Biaxial strain in the (111) plane as a handle on the density of AlN (rock salt)

For AlN (rock salt), the task is to tune the biaxial strain in the (111) plane until the density is 4.03 g/cm³ to within 0.01 g/cm³. The calculations were done with r2SCAN in VASP. The calculations can only be done at -1.6, -0.8, 0, +0.8 and +1.6 %. Any answer has to come from that set.

First run: 0 %, giving 4.15 g/cm³. The value so far is too high. Since stretching a crystal usually lowers its density, the next setting to try is +1.6 %, which gave 4.03 g/cm³. This one is inside the tolerance, which ends the search.